At which pressure does the mean nearest-neighbour distance of Al3InN4 (P3m1) come to 1.872 Å, within 0.002 Å? I answered this with calculations using PBEsol in VASP. Only 0, 5, 10 and 15 GPa can be used as settings.

At 0 GPa, the first calculation yields 1.914 Å. The value so far is too high. Since pressure usually brings the atoms closer together, I moved to 5 GPa, which gave 1.899 Å. A straight line through the last two runs reaches the target at about 14.0 GPa. The nearest available setting is 15 GPa, which gives 1.872 Å. This falls within the tolerance, which ends the search after three runs.